Which of 10 films with (100) faces has an electron affinity of 2.965 eV, within 0.090 eV? We calculated the electron affinity with r2SCAN in VASP 6.6.1, one candidate at a time. Earlier calculations provide the band gap for all candidates, as summarised below.

```
candidate        crystal structure    film  band gap (eV)
HfSi4C5(100)                   I-4   7.1 Å          0.156
InAlN2(100)                 Pna2_1   8.6 Å          1.340
Ga2InAs2P(100)                Imm2   6.1 Å          0.713
MgHg2Te3(100)                I-4m2   4.6 Å          1.746
GaAlAs2(100)                Pmn2_1  10.1 Å          1.127
SiO2(100)                   C222_1   4.3 Å          6.405
BPS4(100)                      I-4  10.6 Å          2.430
In2CuAsSe2(100)              I-4m2   4.2 Å          0.744
Al2O3(100)                    C2/m   5.7 Å          5.171
ZrSO(100)                   P4/nmm   3.6 Å          2.396
```

Earlier results for films with (100) faces show that those with a larger band gap mostly have a smaller electron affinity. This trend was used to guide the choice among the candidates.

For HfSi4C5(100), the first candidate, the calculation yields 5.090 eV. With the value above the target, the search moved to Al2O3(100), a crystal with a larger band gap (5.171 eV), which gives 2.135 eV. Since the result is too low, BPS4(100), whose band gap is smaller at 2.430 eV, was calculated next, giving 3.329 eV. With the target set at 2.965 eV, the search did not yield a matching crystal. The rule applied throughout, together with the results obtained, constrains the band gap of the wanted crystal to lie between 2.430 eV and 5.171 eV. None of the candidates not yet examined falls in this window, and the best approximation remains BPS4(100), with 3.329 eV.